## VC (rock salt): choosing the pressure to reach a given change in volume per atom

This section determines the pressure at which VC (rock salt) has a change in volume per atom of -1.4 %, to within 0.2 %, using LDA calculations in GPAW. Only a fixed set of settings could be run, namely 5, 10, 15 and 20 GPa.

A first run at 20 GPa resulted in -5.1 %. At the extreme setting used first, the result came out too low. This left settings on one side only, and the following run, at 10 GPa, gave -2.7 %.

A linear estimate from the last two results puts the target near 4.6 GPa. I used the closest available setting, 5 GPa, which gave -1.4 %. With this value inside the tolerance, I ended the search, having made three runs.